The volume per atom of Cd2TeSe (P3m1) depends on the biaxial strain in the (0001) plane. Which biaxial strain in the (0001) plane gives 32.19 Å³, within 0.06 Å³? PBE+D3(BJ) calculations in CP2K 2026.2 are used to find out. Runs are available only at 0, +0.8, +1.6 and +2.4 %.

Starting at +1.6 % gives 32.31 Å³.

The value is too high, and stretching a crystal usually gives it more volume. So +0.8 % comes next. It gives 32.02 Å³.

No available setting hits 32.19 Å³. Between +0.8 % and +1.6 % the result crosses the target, but both ends fall outside the tolerance. Nearest: +1.6 %, 32.31 Å³. Straight-line estimate: about +1.27 %.